Among 9 crystals that contain aluminium, a crystal is sought whose effective electron mass equals 0.133 mₑ to within 0.020 mₑ. Candidates are calculated one after the other with BLYP in SIESTA. All values refer to crystal structures that had been relaxed with PBE in an earlier step.

Values of the band gap, known from earlier calculations, are tabulated below for all candidates.

```
candidate	structure	band gap (eV)
Al2Ga3AsP4	R3m	1.39
Sc2AlGaO6	R3	4.11
AlGaIn2N4	Cm	0.91
ScAl2GaO6	Cm	3.47
BaAl2SnO6	R3	1.83
Al4GaAs4P	R3m	1.34
AlBO3	R-3c	6.03
Al2GeSnO6	R3	1.21
SrAl2SnO6	R3	2.17
```

Within crystals that contain aluminium, earlier results show a larger effective electron mass mostly accompanying a larger band gap, which guides the selection.

The first candidate is AlBO3, whose effective electron mass comes out as 0.879 mₑ. The result lies above the target. Moving to a smaller band gap, the next candidate is Al2Ga3AsP4, at 1.39 eV, and it gives 0.126 mₑ. The search is complete, since this crystal meets the target, 0.133 mₑ.